The task is to find the pressure at which BN (zinc blende) has a lattice parameter a of 3.6169 Å, to within 0.0010 Å. The lattice parameter a is calculated with RPBE in SIESTA. Only the settings 0, 2, 4 and 6 GPa are available for the runs, so the answer has to be one of these.

We start at 4 GPa. The result is 3.6231 Å.

The value so far is too high. Since pressure usually shortens the lattice parameters, the next setting to try is 6 GPa, which gives 3.6168 Å.

No more runs are needed, since this result is within the tolerance of the target.

Interpolated between the runs, the value would equal 3.6169 Å at about 5.97 GPa.